We are looking for a crystal among 16 indium-doped crystals with a substitution energy of 0.616 eV, give or take 0.040 eV. Each candidate is calculated in turn with SevenNet-0 in SevenNet 0.13.0.

Earlier calculations give the change in volume per atom for each candidate:

```
candidate    crystal structure                      defect  change in volume (%)
Ni2Ge                 P6_3/mmc  In-doped, cell of 36 atoms                  1.52
Si3GeSnC3                 P3m1  In-doped, cell of 32 atoms                  1.13
Co2NiSi6                 P-3m1  In-doped, cell of 36 atoms                  1.93
TiZnO3                     R3c  In-doped, cell of 40 atoms                  1.37
Sc2GeTe4                 I-4m2  In-doped, cell of 35 atoms                  1.31
Al3Ga4As5P2                R3m  In-doped, cell of 42 atoms                  1.05
Ba2ZnAsN                P2_1/m  In-doped, cell of 40 atoms                  1.00
MgZn2CdS4                  R3m  In-doped, cell of 32 atoms                  1.66
PbTe                 rock salt  In-doped, cell of 32 atoms                 −0.70
TiAl6W                    C2/m  In-doped, cell of 24 atoms                  2.16
TiAl                    P4/mmm  In-doped, cell of 32 atoms                  1.29
RhSn2                   I4/mcm  In-doped, cell of 24 atoms                 −0.09
GaAs                  wurtzite  In-doped, cell of 36 atoms                  1.23
CaHg                 CsCl type  In-doped, cell of 32 atoms                  0.40
Si2Sn                    I-4m2  In-doped, cell of 30 atoms                  0.17
Si2GeN4                     Pm  In-doped, cell of 28 atoms                  3.87
```

Earlier results for indium-doped crystals show that those with a larger change in volume per atom mostly have a higher substitution energy. We use that to pick the next candidate.

The first candidate, In-doped Sc2GeTe4, gives −0.459 eV. Since that falls short, we go for a larger change in volume per atom. In-doped TiAl6W, with a change in volume per atom of 2.16 %, gives 1.081 eV. A straight line through the last two results puts the target at a change in volume per atom of about 1.90 %. Of the candidates left, In-doped Co2NiSi6 comes nearest (1.93 %), and it gives 0.933 eV. To bring the value down, we choose a crystal with a smaller change in volume per atom, namely In-doped Ni2Ge (1.52 %). The result is 0.631 eV. This crystal meets the target of 0.616 eV within the tolerance, and the search ends.